The aim was to find, among 14 crystals of three elements, one whose maximum zone-centre phonon frequency without LO shift is 596.93 cm⁻¹ to within 20.00 cm⁻¹. I used PET-OMat-S in UPET and calculated one candidate at a time. For each candidate, the mean nearest-neighbour distance is already known from earlier calculations. I collect these values in the following table.

| candidate | structure | mean nearest-neighbour distance (Å) |
|---|---|---|
| Ta3MoC4 | Pm-3m | 2.2258 |
| NiAg2Pd | Pmmm | 2.7351 |
| CuAu2Sn | Heusler | 2.8730 |
| FeNiP4 | P2/m | 2.2322 |
| CoNiPt | P2/m | 2.5462 |
| ZrV2Co2 | I4/mmm | 2.4401 |
| Sc3GaN4 | Pmmm | 2.2136 |
| CoNiSi2 | P4/mmm | 2.4138 |
| Al3Co2Ni2 | R-3m | 2.4640 |
| Na3TaSe4 | I-43m | 2.6747 |
| Ta3Nb5C8 | P3m1 | 2.2752 |
| ZnRu3N | Pm-3m | 2.1670 |
| TiVSi2 | Cmmm | 2.5287 |
| Al2CoNi | Pmn2_1 | 2.4225 |

For crystals of three elements, earlier results indicate that a larger mean nearest-neighbour distance mostly goes with a smaller value of maximum zone-centre phonon frequency without LO shift, and I chose the candidates with this in mind. A first run for CoNiSi2 gives 368.26 cm⁻¹. The result lies below the target, so the next candidate was Sc3GaN4, with a smaller mean nearest-neighbour distance of 2.2136 Å. Its result is 634.20 cm⁻¹. The linear estimate from the last two results is a mean nearest-neighbour distance of about 2.2417 Å. Among the remaining crystals, FeNiP4 with 2.2322 Å is nearest, and its result is 482.93 cm⁻¹. Too low, so I looked for a smaller mean nearest-neighbour distance and took Ta3MoC4 (2.2258 Å). The result is 594.58 cm⁻¹. This crystal meets the target of 596.93 cm⁻¹, and I ended the search here.